Finding the pressure that gives BaAl2SnO6 (P4/mmm) a chosen mean nearest-neighbour distance

The question here is at which pressure the mean nearest-neighbour distance of BaAl2SnO6 (P4/mmm) reaches 2.007 Å, within 0.002 Å. I answered it with rigid-ion Morse calculations in LAMMPS. The set of possible settings is 0, 4, 8 and 12 GPa, and no others can be run.

The first calculation is at 12 GPa. The result is 1.985 Å. So far the result is too low. Since pressure usually brings the atoms closer together, the next setting should be 4 GPa. The run with 4 GPa gives 2.006 Å. This is within the tolerance. The search is complete.